## Screening crystals that contain arsenic for a chosen band gap

I go through 10 crystals that contain arsenic one by one, calculating the band gap with PBEsol+D3 in PySCF, until one is within 0.05 eV of 1.03 eV. I did not relax the structures with the method used for these numbers. They were relaxed with PBEsol first.

The mean atomic mass of each candidate, known before the search:

| candidate | structure | mean atomic mass (u) |
|---|---|---|
| Al4SbAs3 | Pmm2 | 56.81 |
| In4AsP3 | Amm2 | 78.39 |
| In4SbAs3 | Pmm2 | 100.73 |
| Al2GaAs2P | P3m1 | 50.75 |
| Al3As2P | Cmc2_1 | 43.63 |
| AlGaAsP | Pm | 50.65 |
| In2AsP | P3m1 | 83.88 |
| AlBSbAs | R3m | 58.62 |
| K4ZnAsP | R3m | 46.81 |
| Ga4SbAs3 | Pmm2 | 78.18 |

I go by a trend from earlier results for crystals that contain arsenic: the ones with a higher mean atomic mass mostly have a smaller band gap. Run 1 is Al4SbAs3, giving 0.72 eV. Below target, so I go to K4ZnAsP, with a lower mean atomic mass of 46.81 u, and get 0.88 eV. Too low. I switch to a lower mean atomic mass, choosing Al3As2P at 43.63 u: 1.73 eV. No match found. I made three runs in total. The data so far and the search rule suggest the crystal should have a mean atomic mass from 43.63 u to 46.81 u, but every candidate left untried falls outside that range. The closest was K4ZnAsP (0.88 eV).